# Effect of biaxial strain in the (0001) plane on the minimum direct gap of MoSeS (P-6m2), with a target value in view

At which biaxial strain in the (0001) plane does the minimum direct gap of MoSeS (P-6m2) reach 0.964 eV, within 0.010 eV? I answer this with PBEsol calculations in PySCF 2.15.1. Structures had been relaxed with PBE+D3(BJ) prior to these runs. The settings I can compute are limited to -0.8, 0, +0.8 and +1.6 %.

Starting at +0.8 %, I get 0.760 eV.

That is too low, and one run does not show which way to go, so I try −0.8 %. It gives 0.962 eV.

That is within the tolerance, so the search ends here.